Calculations with MACE-MPA-0 in MACE 0.3.16 are used to identify which of 13 crystals of four elements has a Debye temperature of 276.85 K, within 10.00 K. The candidates are treated one at a time.

The table below gives, for each candidate, the mean nearest-neighbour distance from earlier calculations.

| candidate | structure | mean nearest-neighbour distance (Å) |
|---|---|---|
| Si5GeSnC3 | Cm | 2.022 |
| Y2ScCu3O6 | C2/m | 1.942 |
| In3B2As3P2 | R3m | 2.305 |
| MnPdPtRu | Pmmm | 2.738 |
| Ba3Ti2SnO9 | Cm | 2.149 |
| HfTiNb2O8 | Cmm2 | 2.035 |
| TiTa2SiC4 | P3m1 | 1.991 |
| HfNbPb2O6 | P4/mmm | 2.231 |
| Ta2NbCN2 | Pm | 2.089 |
| Ta2WMoN4 | Pmm2 | 2.187 |
| YScAl2O6 | P4/mmm | 1.980 |
| CoCuSbAs | P3m1 | 2.467 |
| GaTlSeO | Pmm2 | 2.245 |

Among crystals of four elements, a larger mean nearest-neighbour distance has mostly gone with a lower Debye temperature in earlier results, and the search makes use of this. Starting with Ta2WMoN4, the calculation gives a Debye temperature of 519.66 K. The result lies above the target. Moving to a larger mean nearest-neighbour distance, the next candidate is CoCuSbAs, at 2.467 Å, and it gives 271.55 K. Having reached the target after two runs, the search ends with this crystal.